Screening of crystals of space group R3 for a given elastic constant C13

Calculations with PBEsol in GPAW were used to find which of 10 crystals of space group R3 has an elastic constant C13 of 141.59 GPa, within 2.00 GPa. We calculated one candidate at a time.

The table below lists the formation energy of each candidate, taken from earlier calculations.

```
candidate   formation energy (eV/atom)
LuYSc2O6                         -3.53
MgHfZnSnO6                       -2.41
ScIn3O6                          -2.11
ScAl2InO6                        -2.81
Ru4Si3Ge                         -0.58
Fe3RuSi4                         -0.61
Mg2HfSnO6                        -2.66
HfZn2SnO6                        -2.13
Lu2YScO6                         -3.52
ScAl3O6                          -3.16
```

Earlier results for crystals of space group R3 show that those with a higher formation energy mostly have a higher elastic constant C13. This trend guides the choice of candidates.

1. We started with ScAl2InO6, which gave 125.38 GPa.
2. With the result below the target, we turned to ScIn3O6, whose formation energy of -2.11 eV/atom is higher. It yielded 118.31 GPa.
3. The value for ScIn3O6 moved away from the target, which the rule of thumb did not predict. Other factors besides the formation energy are involved. To raise the result, the next candidate needed a higher formation energy. Fe3RuSi4, with -0.61 eV/atom, gave 140.50 GPa.

It is therefore the crystal that was looked for. The search required three runs.